At which pressure does the lattice parameter c of MgSn3O4 (P4mm) reach 9.3421 Å, within 0.0300 Å? We answer this with rev-vdW-DF2 calculations in VASP. Only the settings 0, 0.5, 1 and 1.5 GPa are available for runs.

The first run, at 0 GPa, gives 9.5752 Å. The current value is too high. Since pressure usually shortens the lattice parameters, we choose 1 GPa, and the result is 9.1902 Å. Draw a straight line through the last two results: it hits the target near 0.61 GPa. The nearest setting we can use is 0.5 GPa, and it gives 9.3603 Å. This is within the tolerance, so the search stops here.